# Picking one of the crystals that contain nitrogen by its band gap

Out of 10 crystals that contain nitrogen, we wanted the one whose band gap is 1.4 eV, give or take 0.1 eV. Each candidate was calculated in turn with PBEsol, using PySCF. For the crystal structures, a relaxation with another method, r2SCAN, was done first. Before starting, we already had the mean atomic mass for all candidates, given in the following table.

| candidate | mean atomic mass (u) |
|---|---|
| ZnSnN2 (Pmc2_1) | 53.0 |
| NbN (WC type) | 53.5 |
| ScBN2 (P3m1) | 20.9 |
| SrZn2N2 (P-3m1) | 49.3 |
| MoN (WC type) | 55.0 |
| Hf4BN3 (Pm-3m) | 95.8 |
| GaB2PN2 (P3m1) | 25.1 |
| WN (WC type) | 98.9 |
| TaWMo2N4 (Amm2) | 76.6 |
| ZrZnN2 (P3m1) | 46.2 |

Among crystals that contain nitrogen, a higher mean atomic mass has mostly gone with a smaller band gap in earlier results. I used that to guide the choice.

The search begins with SrZn2N2. Its band gap is 0.4 eV.

The result is below the target. I therefore moved to a crystal with a lower mean atomic mass, namely ScBN2 (20.9 u), which gives 1.4 eV.

This crystal is the answer, since its result is within the tolerance of the target.